Matching a given mean nearest-neighbour distance among crystals that contain niobium

Calculations with HSE06 in VASP are used to identify, among 11 crystals that contain niobium, a crystal with a mean nearest-neighbour distance of 2.553 Å, within 0.030 Å. Candidates are taken one at a time.

The following table gives the known mean atomic mass of every candidate.

| candidate | structure | mean atomic mass (u) |
|---|---|---|
| Nb6AlGa | Pm-3 | 81.77 |
| Li3NbTe3Se | R3m | 71.94 |
| NbAl3 | I4/mmm | 43.46 |
| TaNbGa2O8 | P2 | 45.11 |
| NbGaO4 | P2/c | 37.77 |
| NbRuSb | half-Heusler | 105.25 |
| KNbO3 | R3m | 36.00 |
| Li3NbO4 | I-42m | 22.22 |
| Nb2MoO8 | Cmm2 | 37.25 |
| KNaNb2O6 | Pmma | 34.39 |
| NbCo2Ru | P4/mmm | 77.96 |

For crystals that contain niobium, a higher mean atomic mass has in earlier results usually been accompanied by a larger mean nearest-neighbour distance. The next candidate was selected accordingly. Starting with NbCo2Ru, the calculated value is 2.590 Å. Since the result is too high, Li3NbTe3Se is chosen next for its lower mean atomic mass of 71.94 u. Its calculated value is 2.544 Å. The search concludes with Li3NbTe3Se, whose value of 2.544 Å meets the target after two runs.